Finding the share of Rb replaced by Cs at which RbF (rock salt) reaches a target density

For RbF (rock salt), which share of Rb replaced by Cs brings the density to 4.27 g/cm³, within 0.04 g/cm³? We calculate it with PBEsol, using the unnamed code. The settings we can actually compute are 0, 25, 50, 75 and 100 %, and no others.

The first calculation is at 50 %, and it gives 4.36 g/cm³.

Too high, and with a single point the direction is unclear. A second run at 25 % gives 4.14 g/cm³. The two neighbouring settings 25 % and 50 % give results on either side of 4.27 g/cm³, and both are outside the tolerance. 50 % is the nearer of the two, with 4.36 g/cm³. If we connect the two results with a straight line, it meets 4.27 g/cm³ at about 40 %.